To find the biaxial strain in the (001) plane that brings the in-plane stress of HfV2 (cubic Laves) to 1.2 GPa, within a tolerance of 0.1 GPa, a sequence of PBEsol calculations was run with Quantum ESPRESSO 7.5. It should be kept in mind that the available settings are limited to -2, -1, +1 and +2 %.

At -2 %, the initial calculation yields -1.4 GPa. The result so far was too low, and since more stretching needs more tensile stress, the next run used -1 %, which gave -0.3 GPa.

Linear estimation from the two most recent results places the target near +0.4 %. The closest setting on offer is +1 %, where the result is 0.3 GPa. The last step did not go far enough, so the search advances to +2 %, obtaining 1.1 GPa. This value is within the tolerance of the target, so no further runs were needed, and the search was complete after four runs.